Which of 14 crystals of space group P6_3/mmc has a longitudinal speed of sound of 7.60 km/s, within 0.10 km/s? The longitudinal speed of sound is calculated for one candidate at a time, with PBEsol in VASP. The mean atomic mass of each candidate is already known:

| candidate | mean atomic mass (u) |
|---|---|
| Pd | 106.42 |
| BaLiAs | 73.06 |
| ScAuO2 | 68.48 |
| Mg3In | 46.93 |
| InAuTe | 146.46 |
| KNbS2 | 49.03 |
| TiAlAg | 60.91 |
| BaLiBi | 117.75 |
| Cu | 63.55 |
| K3P | 37.07 |
| AlCuO2 | 30.63 |
| BaLiSb | 88.68 |
| BaAgSb | 122.32 |
| HfBeSi | 71.86 |

For crystals of space group P6_3/mmc, those with a higher mean atomic mass mostly have a lower longitudinal speed of sound. This guides the choice.

The calculation for InAuTe comes first. It gives a longitudinal speed of sound of 2.40 km/s.

This is too low, so we need a lower mean atomic mass. AlCuO2 has 30.63 u. Its result is 7.54 km/s.

This crystal fits. The search stops here.